Setting the mean nearest-neighbour distance of Hf2NiPtSi4 (Pm) by adjusting the biaxial strain in the (001) plane

For Hf2NiPtSi4 (Pm), I determine with PBEsol calculations in GPAW the biaxial strain in the (001) plane at which the mean nearest-neighbour distance comes to 2.508 Å within 0.001 Å. I could only run calculations at -1.5, -0.75, 0, +0.75 and +1.5 %, so the answer is restricted to these settings.

A first calculation at +1.5 % results in 2.512 Å. At this point my result was too high. It is known that stretching a crystal usually moves its atoms apart, so the next setting I chose was 0 %, and it yielded 2.505 Å. The last two runs, joined by a straight line, put the target at roughly +0.64 %. At +0.75 %, the nearest available setting, I find 2.508 Å. This is close enough to 2.508 Å to meet the tolerance, and I stopped there.